### Finding the number of layers that gives HfS2 (CdI2 type) a wanted electron affinity

We want the electron affinity of HfS2 (CdI2 type) to come to 5.232 eV, within 0.006 eV, by changing the number of layers. Calculations with PBE+D3(BJ) in GPAW show when it does. The choice is limited to 1, 2, 3 and 5 layers, the only settings at which runs can be made.

A first run at 5 layers gives 5.254 eV. The first result, taken at an end of the range, was too high. That leaves settings on one side only, so we go on with 3 layers, which yields 5.230 eV. This is within the tolerance, so the search stops here.